# Finding the pressure that gives AlB3N4 (Imm2) a chosen lattice parameter a

The question here is at which pressure the lattice parameter a of AlB3N4 (Imm2) reaches 2.6274 Å, within 0.0010 Å. We answer it with PET-OMat-S+D3(BJ) calculations in UPET. For this question the available settings are 0, 2, 4 and 6 GPa. Intermediate values cannot be run.

We start at 0 GPa and obtain 2.6365 Å. The result so far is too high, and pressure usually shortens the lattice parameters. On that basis the search continues with 4 GPa, which returns 2.6204 Å.

From the last two runs, a linear estimate gives about 2.3 GPa. At 2 GPa, the nearest available setting, the result is 2.6271 Å. This meets the target of 2.6274 Å within the tolerance, so no further runs are needed.

The following table gathers the runs described so far, in the sequence in which they were made.

```
pressure (GPa),a (Å)
0,2.6365
4,2.6204
2,2.6271
```